Calculations with PySCF 2.15.1 at the LDA level are used to find the biaxial strain in its plane at which Sn4TeSe3 (single layer) has an electron affinity of 3.824 eV ± 0.005 eV. Before the property calculations, each structure was relaxed with HSE06. Calculations are available only at 0, +0.75, +1.5 and +2.25 %.

At 0 %, the first calculation yields 3.734 eV.

Result of the first run, at an extreme setting: too low. Settings on one side are therefore excluded, and +0.75 % is run next. It gives 3.745 eV.

The last step moved in the right direction but not far enough. The next run, at +2.25 %, gives 3.825 eV.

That lies within the tolerance, so no further runs are made.

Interpolating between the calculated points gives about +2.231 % for exactly 3.824 eV.